The task is to find, among 14 crystals that contain lutetium, a crystal whose formation energy is -3.575 eV/atom to within 0.100 eV/atom. I run optB88-vdW calculations in SIESTA for one candidate after another. For each candidate, the volume per atom is known from earlier calculations and is given here.

| candidate | volume per atom (Å³) |
|---|---|
| LuYAl2O6 (P-3m1) | 11.847 |
| LiLuH2F2 (R3m) | 12.077 |
| LuAlGa2Se6 (R3) | 24.020 |
| LuAlGa2O6 (R3) | 10.760 |
| LuScBr2O2 (P4mm) | 19.042 |
| LuAuSn (half-Heusler) | 24.593 |
| LaLuAl2O6 (R32) | 10.753 |
| LuYO3 (P3m1) | 13.344 |
| LuSiO (R-3m) | 16.520 |
| LuCdSn (half-Heusler) | 27.063 |
| LiLu4ScS8 (F-43m) | 23.735 |
| LuScCl2O2 (P4mm) | 16.075 |
| LuAlGa2S6 (R3) | 20.379 |
| LiLu4InS8 (F-43m) | 24.035 |

Earlier results on crystals that contain lutetium link a larger volume per atom to a higher formation energy in most cases, and I rely on that when picking candidates.

I begin the search with LiLu4ScS8 and obtain a formation energy of -2.201 eV/atom. To bring the value down, I go to a crystal with a smaller volume per atom: LuSiO (16.520 Å³). It gives -2.327 eV/atom. The result lies above the target. Next I take LaLuAl2O6, with a smaller volume per atom of 10.753 Å³, and obtain -3.633 eV/atom. With this crystal I have found the one with -3.575 eV/atom, after three runs in all.